Which of 9 crystals that contain silver has a c-axis phonon-limited resistivity at 300 K of 14.36 μΩ cm, within 0.60 μΩ cm? We calculate the c-axis phonon-limited resistivity at 300 K for one candidate at a time, using PBEsol in the unnamed code. Below is the Fermi velocity of each candidate. These numbers are from earlier calculations.

| candidate | structure | mean Fermi velocity (×10⁵ m/s) |
|---|---|---|
| Ag2AuSb | P-3m1 | 9.91 |
| NbAlCuAg | P4mm | 6.44 |
| AgRh | P3m1 | 3.39 |
| Cu2AgIr | I-4m2 | 2.61 |
| TiAl2Ag | I-4m2 | 3.80 |
| TaAlCuAg | P4mm | 6.46 |
| AlCu2Ag | P4mm | 10.96 |
| AlAg | P-3m1 | 8.56 |
| AgPt3 | I4/mmm | 2.85 |

Earlier results for crystals that contain silver show a trend. Those with a higher Fermi velocity mostly have a lower c-axis phonon-limited resistivity at 300 K. I used this to choose the next candidate.

Our first candidate is AgPt3, with a calculated c-axis phonon-limited resistivity at 300 K of 23.36 μΩ cm. This is too high. So we pick a crystal with a higher Fermi velocity: NbAlCuAg, with 6.44 ×10⁵ m/s. It gives 14.52 μΩ cm. This result is within the tolerance, so the search is over. This is the crystal we wanted.